# Screening single layers for a target electron affinity

A search was undertaken among 11 single layers for an electron affinity of 5.26 eV, within 0.08 eV. Candidates are treated individually, with PBE in ABINIT 10.8.3. Prior to these calculations, the crystal structures had been relaxed with PBEsol.

Earlier calculations provide the band gap for every candidate, as set out in the following table.

```
candidate  band gap (eV)
BiSbCl6             2.88
VS2                 0.00
AuBr                0.31
CoBr2               0.29
WMoO4               1.19
BiSbI6              2.34
AgBr                1.84
AlP                 2.36
BiSbBr6             2.59
AlBAs2              1.45
InSe                1.77
```

Within single layers, earlier results suggest that the electron affinity is mostly smaller where the band gap is larger. The candidates are chosen with this in mind.

The search started from CoBr2, for which the calculated electron affinity is 5.62 eV. Since the value exceeds the target, the next candidate was chosen with a larger band gap. This is AuBr, at 0.31 eV, and the result was 5.52 eV. The result lies above the target. Accordingly, WMoO4 was selected, whose band gap of 1.19 eV is larger. Its calculation yielded 5.31 eV. The result matches the target of 5.26 eV, so this is the crystal that was looked for.